At what pressure does BeTe (zinc blende) have a mean nearest-neighbour distance of 2.382 Å, within 0.003 Å? This is determined by calculation, using PBEsol in Quantum ESPRESSO. Only the settings 0, 2, 4 and 6 GPa are available for calculation.

At 0 GPa the result is 2.428 Å. The value so far is too high. Since pressure usually brings the atoms closer together, the next setting is 2 GPa, on the side this indicates. It gives 2.403 Å. Drawing a straight line through the two most recent results puts the target near 3.7 GPa. At 4 GPa, the closest available setting, the result is 2.381 Å. The value falls within tolerance, which concludes the search after three runs.